### Searching crystals of space group P-43m for a wanted band gap

Goal: find a crystal among 14 crystals of space group P-43m with a band gap of 1.33 eV ± 0.20 eV. Each candidate gets its own HSE06 run in VASP. The crystal structures were relaxed with r2SCAN beforehand. The candidates, with their mean atomic mass, which is known already:

\begin{tabular}{lr}
\hline
candidate & mean atomic mass (u) \\
\hline
Si5Ge3 & 44.79 \\
Mn3ZnTe4 & 92.57 \\
LaSc3N4 & 41.23 \\
In4Bi3As & 145.14 \\
Hg4Se3S & 133.92 \\
Cd4Se3S & 89.83 \\
In4SbAs3 & 100.73 \\
Mg3BeTe4 & 74.04 \\
AlB3N4 & 14.43 \\
Mg3CdSe4 & 62.65 \\
Zn4Se3S & 66.31 \\
GaIn3Sb4 & 112.65 \\
Mg3ZnS4 & 33.32 \\
Ti4PdPt3Sn4 & 113.16 \\
\hline
\end{tabular}

Among crystals of space group P-43m, a higher mean atomic mass has mostly gone with a smaller band gap in earlier results, so the search uses that as a guide.

Candidate 1 is GaIn3Sb4, with a band gap of 0.39 eV. Too low. Going to a lower mean atomic mass, I picked Mn3ZnTe4 (92.57 u), which gives 1.33 eV. That is the one. Finished after two runs.